Target: a density of states near the Fermi level of 0.328 states/eV per atom, within 0.008 states/eV per atom, among 10 crystals that contain gold. Candidates are computed one by one using PW91 in PySCF. Prior to these runs, each structure was relaxed with PBEsol. The known mean atomic mass of each candidate:

\begin{tabular}{lr}
\hline
candidate & mean atomic mass (u) \\
\hline
Gd2AuSb4 (P-4m2) & 142.6 \\
Gd2AuSn4 (P-4m2) & 140.9 \\
AuC6 (P6/mmm) & 38.4 \\
AuRuGe2 (Pmn2\_1) & 110.8 \\
Gd2AuBi4 (P-4m2) & 192.5 \\
Cu3Au (Cu3Au type) & 96.9 \\
Au5Sn (R32) & 183.9 \\
Gd2AuAs4 (P-4m2) & 115.9 \\
In2Au (antifluorite) & 142.2 \\
LiAu (CsCl type) & 102.0 \\
\hline
\end{tabular}

Earlier results show that, for crystals that contain gold, the density of states near the Fermi level is mostly higher when the mean atomic mass is higher. This guides which candidate comes next. For Gd2AuSb4, the first candidate, the result is 0.441 states/eV per atom. Since the value is too high, we pick Cu3Au with its lower mean atomic mass (96.9 u) and obtain 0.289 states/eV per atom. A straight line through the last two results puts the target at a mean atomic mass of about 108.6 u. Closest among those left is AuRuGe2 (110.8 u), which gives 0.329 states/eV per atom. This lies close enough to the target of 0.328 states/eV per atom, which makes this crystal the answer.